Search among crystals that contain aluminium for a given Young's modulus

Target: a Young's modulus of 72.44 GPa, within 4.00 GPa, among 10 crystals that contain aluminium. Each candidate is calculated in turn with PET-OMat-S in UPET.

From earlier calculations, the candidates have the following volumes per atom.

| candidate | volume per atom (Å³) |
|---|---|
| Al2GaIn2As5 (Imm2) | 25.8 |
| TiAlAg (P6_3/mmc) | 16.8 |
| Al5GaSb3As3 (P3m1) | 26.9 |
| Al2AsP (Pmn2_1) | 22.1 |
| TiAl5AgMo (P4/mmm) | 15.8 |
| ScAl3In2N6 (P31m) | 13.0 |
| Al2InB3SbAs5 (Cm) | 20.3 |
| Al3GaSb3As (Amm2) | 28.6 |
| HfTi3Al2C2 (P3m1) | 14.7 |
| AlAs (rock salt) | 18.7 |

Among crystals that contain aluminium, a larger volume per atom has mostly gone with a lower Young's modulus in earlier results. The search uses this as a guide. We start with Al2AsP, which gives 107.47 GPa. Too high, so we move to a larger volume per atom: Al2GaIn2As5, with 25.8 Å³, gives 81.72 GPa. The last two results, joined by a straight line, point to a volume per atom of about 27.1 Å³. The nearest candidate left is Al5GaSb3As3 (26.9 Å³), which gives 80.40 GPa. The value is above the target. A candidate with a larger volume per atom, Al3GaSb3As at 28.6 Å³, gives 74.38 GPa. The result is within tolerance, and the search ends with this crystal after four runs.